# Worked example: tuning the strain normal to the plane of NiSi (Pnma) through the biaxial strain in the (001) plane

Problem: at which biaxial strain in the (001) plane does the strain normal to the plane of NiSi (Pnma) reach 1.08 %, within 0.20 %? We answer this with PBE calculations in VASP 6.6.1. Calculations are available only at the following settings: -2, -1, +1 and +2 %.

The first run, at -2 %, gives 2.15 %.

So far the result is too high. We know that a crystal that is stretched in a plane usually gets thinner across it. Following that, the next run uses -1 % and yields 1.07 %.

This is within the tolerance, so the search ends.

Between the runs, an interpolation puts exactly 1.08 % at roughly -1.01 %.